At what pressure does TiSi2O6 (C222) have a band gap of 4.270 eV, to within 0.020 eV? I find out with calculations in GPAW 26.7.0, using PBE. Only the settings 0, 3, 6 and 12 GPa are open to calculation.

The first run, at 6 GPa, gives 4.367 eV.

Too high. To find the direction I need a second point, and at 3 GPa I obtain 4.267 eV.

This is within the tolerance, so I stop here.

The runs, interpolated, place the exact value 4.270 eV near 3.09 GPa.